Using PBEsol in Quantum ESPRESSO, we look for the pressure that brings the minimum direct gap of Al2Ga3BN6 (Cm) to 3.045 eV, with a tolerance of 0.009 eV. The available settings are limited to 0, 2, 4 and 6 GPa.

The first calculation is done at 4 GPa. It comes out at 3.106 eV. That is too high, and a single run doesn't tell us which way to go, so a second run is made at 6 GPa. It gives 3.165 eV.

A linear estimate from the last two runs points to about 1.9 GPa. The nearest setting we can use is 2 GPa, and it gives 3.045 eV. This lies within the tolerance around the target of 3.045 eV, and the search stops after three runs.